### Locating the biaxial strain in the (001) plane at which Cs2SeBr6 (Fm-3m) reaches a target strain normal to the plane

At which biaxial strain in the (001) plane does the strain normal to the plane of Cs2SeBr6 (Fm-3m) reach −0.9 %, within 0.1 %? This is answered with PBEsol calculations in the unnamed plane-wave code. The available settings are limited to -1, -0.5, +0.5 and +1 %.

The first run, at −0.5 %, gives 0.4 %.

A crystal that is stretched in a plane usually gets thinner across it. With the value too high, the next run uses +0.5 % and gives −0.4 %.

A straight line through the last two runs reaches the target at about +1.12 %. The nearest available setting, +1 %, gives −0.9 %.

The target is −0.9 %, and this result is within tolerance. The search ends after three runs.